## Screening of crystals of space group R3m that contain selenium for a given band gap

Calculations with r2SCAN+rVV10 in VASP were used to find which of 9 crystals of space group R3m that contain selenium has a band gap of 1.58 eV, within 0.05 eV. We calculated one candidate at a time. Before these calculations, the structures were relaxed with r2SCAN, which is a different method.

The following table lists the mean atomic mass, which is known for every candidate.

```
candidate,mean atomic mass (u)
Zn3Cd2SeS4,63
Cd2TeSe,108
MgCdSe2,74
Zn4PbTe4Se,106
GeSnTeSe,99
MgHgSe2,96
Mg4PbTe4Se,89
Hg2TeSe,152
MgZnSe2,62
```

For crystals of space group R3m that contain selenium, earlier results indicate that the band gap is mostly smaller where the mean atomic mass is higher. The choice of candidates follows this trend.

MgHgSe2 was calculated first and gave a band gap of 0.60 eV. The last result fell short of the target. We therefore moved to a lower mean atomic mass and calculated MgZnSe2 (62 u), obtaining 2.19 eV. A straight line through the last two results puts the target at a mean atomic mass of about 75 u. Of the remaining candidates, MgCdSe2 comes nearest, at 74 u, and it gave 1.80 eV. The last two results define a straight line that reaches the target at a mean atomic mass of about 81 u. The nearest remaining candidate, Mg4PbTe4Se with 89 u, gave 1.60 eV. It is therefore the crystal that was looked for. The search required four runs.